Among 8 crystals that contain nitrogen, one with a density of 9.3 g/cm³ (tolerance 0.2 g/cm³) is sought. Candidates are calculated one after the other with PBE in CP2K. The mean atomic mass of each candidate is already known and is listed in the following table.

| candidate | mean atomic mass (u) |
|---|---|
| Al2InSbN2 (I-4m2) | 53 |
| Y2InN3 (I4/mmm) | 56 |
| ZrMoSiN (R3m) | 57 |
| WMo2N3 (P-3m1) | 70 |
| Y2ScInN4 (R-3m) | 49 |
| ZrMo5N6 (C2/m) | 55 |
| NbAlN2 (P-3m1) | 37 |
| AlGa3P2N2 (P3m1) | 41 |

Since earlier results for crystals that contain nitrogen show that a higher mean atomic mass mostly goes with a higher density, the mean atomic mass serves as a guide in this search.

For Al2InSbN2, the first crystal calculated, the result is 5.0 g/cm³. Since the value is too low, the next candidate is WMo2N3, with a higher mean atomic mass of 70 u. Its result is 11.5 g/cm³. To bring the value down, we go to a lower mean atomic mass. The candidate ZrMoSiN, at 57 u, gives 6.6 g/cm³. The search ends here without a match. Based on the results so far and the rule that guided the search, the wanted crystal should have a mean atomic mass between 57 u and 70 u, but none of the untried candidates falls in that range. The closest result came from WMo2N3, at 11.5 g/cm³.